### Screening crystals of space group R-3m that contain nickel for a target formation energy

There are 9 crystals of space group R-3m that contain nickel to choose from. The aim is a formation energy of −0.26 eV/atom, within 0.01 eV/atom. Candidates are calculated one after the other with PBE in CP2K.

The table below lists the mean atomic mass of each candidate. These values are already known.

```
candidate   mean atomic mass (u)
NiPtSi4                     61.0
CoNiO2                      37.4
NiCu5                       62.7
Ni3Ag2P                     70.5
NiRuGe4                     75.0
Al5Ni2                      36.0
CoNiSi2Ge2                  53.2
NiPdSi4                     46.2
FeNi                        57.3
```

Earlier results for crystals of space group R-3m that contain nickel show a pattern. Those with a higher mean atomic mass mostly have a higher formation energy. This guides our choice among them.

First, Ni3Ag2P is calculated. Its formation energy is −0.10 eV/atom. The result is too high. The search moves to a lower mean atomic mass. The next candidate is NiCu5, at 62.7 u. It yields 0.41 eV/atom. Against the rule of thumb, NiCu5 moved the value away from the target. The mean atomic mass is therefore not the only thing that matters. The search proceeds. Since the result is too high, the next candidate has a lower mean atomic mass. It is Al5Ni2, whose mean atomic mass is 36.0 u. The calculation gives −0.26 eV/atom. This value is close enough to −0.26 eV/atom. The search is complete after three runs.